Searching crystals that contain tin for a target formation energy

The task is to find, among 15 crystals that contain tin, a crystal whose formation energy is -2.271 eV/atom within 0.090 eV/atom. Calculations with PBE+U in VASP treat one candidate after another.

The table lists the volume per atom of every candidate, taken from earlier calculations.

\begin{tabular}{lr}
\hline
candidate & volume per atom (Å³) \\
\hline
GdNb6Sn5 (R-3m) & 21.30 \\
LiEuSn (P6\_3mc) & 27.80 \\
Ni2Sn3O8 (C2) & 12.48 \\
Na2Cr2SnO6 (C2/m) & 12.45 \\
Eu3GaSn2Sb (Cmce) & 34.01 \\
Ni4Sn2As2O13 (Imm2) & 11.28 \\
GdCo2Sn4 (Pnma) & 20.16 \\
GdCr6Sn6 (Cmmm) & 18.99 \\
Ba3Cr2SnO9 (P6\_3mc) & 13.82 \\
Gd3Co6Sn5 (Immm) & 18.74 \\
CrSnB2O6 (P-1) & 10.47 \\
Mn4Sn2O9F2 (C2/m) & 11.88 \\
CoSnB2O6 (R-3) & 9.97 \\
La2Mn2SnO9 (C2/m) & 13.23 \\
Eu4CoSn12 (Im-3m) & 26.98 \\
\hline
\end{tabular}

Previous work on crystals that contain tin shows that their volumes per atom and formation energies mostly increase together, which guides the selection.

First comes Mn4Sn2O9F2, whose formation energy is -1.813 eV/atom.

Too high. The next candidate should have a smaller volume per atom, so we take CoSnB2O6 (9.97 Å³). Its result is -2.326 eV/atom.

This crystal is therefore the one sought, and the search ends after two runs.